# A search among crystals that contain silicon for a wanted value of minimum direct gap

The question is which of 9 crystals that contain silicon has a minimum direct gap of 1.0 eV, within 0.2 eV. The minimum direct gap was calculated for one candidate at a time, with HSE03 in VASP 6.6.1. Structural relaxation was carried out separately, with r2SCAN, prior to these calculations. The candidates and their known mean atomic masses are as follows.

```json
[
  {"candidate": "Si2GeC", "structure": "I-42d", "mean atomic mass (u)": 35.20},
  {"candidate": "Si5Sn", "structure": "P2_1/m", "mean atomic mass (u)": 43.19},
  {"candidate": "Si5Sn3", "structure": "P-43m", "mean atomic mass (u)": 62.07},
  {"candidate": "Sc2SiGeO7", "structure": "Cm", "mean atomic mass (u)": 27.51},
  {"candidate": "Hf2SiSnO8", "structure": "Cmm2", "mean atomic mass (u)": 52.65},
  {"candidate": "Si13Ge", "structure": "R3", "mean atomic mass (u)": 31.27},
  {"candidate": "HfSi2SnO8", "structure": "Immm", "mean atomic mass (u)": 40.11},
  {"candidate": "Zr2SiGeO8", "structure": "Imm2", "mean atomic mass (u)": 34.26},
  {"candidate": "Cu2HgSiTe3Se", "structure": "Cm", "mean atomic mass (u)": 102.19}
]
```

For crystals that contain silicon, previous results indicate that the mean atomic mass and the minimum direct gap tend to move in opposite directions: where the mean atomic mass is higher, the minimum direct gap is mostly smaller. This informs the order of candidates.

For the first candidate, Zr2SiGeO8, the minimum direct gap comes out as 3.9 eV. The value is too high. Moving to a higher mean atomic mass, the next candidate was Si5Sn3, with 62.07 u, and it gave 1.0 eV. The search ends with Si5Sn3, whose result of 1.0 eV meets the target.